This part of the data set looks for a crystal among 15 crystals that contain phosphorus whose density is 3.7 g/cm³, to within 0.2 g/cm³. Candidates are calculated one after the other with r2SCAN in the unnamed code.

Before any calculation of the target property, the mean atomic mass of every candidate was already available, as listed below.

| candidate | structure | mean atomic mass (u) |
|---|---|---|
| In4SbAsP2 | R3m | 89.74 |
| LiZnP | half-Heusler | 34.43 |
| Hg3P2 | Ia-3 | 132.74 |
| Zn2Ge2SbP3 | C2 | 61.34 |
| GaIn2As2P | P3m1 | 80.03 |
| CdP2 | Pna2_1 | 58.12 |
| GaIn3As2P2 | P-4m2 | 78.25 |
| Cd2SiSnP4 | I-4 | 61.94 |
| InBAsP | Pmm2 | 57.88 |
| Al3PN2 | P3m1 | 23.32 |
| AlGa3PN3 | P3m1 | 38.64 |
| MgZn2P2 | P-3m1 | 43.40 |
| TaWMoP3 | P-6 | 92.28 |
| AlInP2 | P3m1 | 50.94 |
| ZrPtP2 | P4/nmm | 87.06 |

Earlier results for crystals that contain phosphorus show that those with a higher mean atomic mass mostly have a higher density, and this guided the choice of candidates. The first candidate is CdP2, which gives 4.1 g/cm³. Since the value lies above the target, the search moves to a lower mean atomic mass and takes InBAsP (57.88 u), which yields 5.0 g/cm³. The result for InBAsP moved away from the target, against the rule of thumb, which shows that the mean atomic mass is not all that matters. The search continues from here. To bring the value down, the search turns to MgZn2P2, which has a lower mean atomic mass of 43.40 u. Its result is 4.2 g/cm³. From a straight line through the previous two points, the target should correspond to a mean atomic mass of about 34.35 u. The candidate nearest to this is LiZnP, with 34.43 u, which gives 3.7 g/cm³. This crystal is therefore the one the search was looking for, found after four runs.